For a set of 13 crystals that contain lead, the task is to find one with a density of states near the Fermi level of 0.72 states/eV per atom, within 0.02 states/eV per atom. Candidates are calculated one by one with LDA in FLEUR MaX-R8.1. All structures used here had first been relaxed with PBE. Each candidate's mean atomic mass is known in advance and is given in the following table.

| candidate | mean atomic mass (u) |
|---|---|
| PtPb2 (I4/mcm) | 203 |
| AlPbAsSe (P4/mmm) | 97 |
| CdAg2Pb (Pmm2) | 134 |
| GePb (zinc blende) | 140 |
| PbSbO3 (cubic perovskite) | 75 |
| SnPb (I-4m2) | 163 |
| Mg2PbP2 (P-4m2) | 64 |
| ZrAl2Pb (Pmm2) | 88 |
| Ag2GePbS4 (C2/m) | 78 |
| LaSn2Pb (P4/mmm) | 146 |
| AlAg6Pb (Pmm2) | 110 |
| Hg2PbP2 (P-4m2) | 134 |
| LaPb3 (Cu3Au type) | 190 |

Among crystals that contain lead, a higher mean atomic mass has mostly come with a higher density of states near the Fermi level in earlier results. The search used this to decide which candidate to try.

1. The first candidate is Ag2GePbS4, and its density of states near the Fermi level comes out as 0.33 states/eV per atom.
2. The value lies below the target. The next candidate, SnPb, has a higher mean atomic mass of 163 u and gives 0.59 states/eV per atom.
3. Since the value is too low, the next candidate is LaPb3, with a higher mean atomic mass of 190 u. Its result is 0.71 states/eV per atom.

The result matches the target of 0.72 states/eV per atom within the tolerance, so this crystal is the one sought.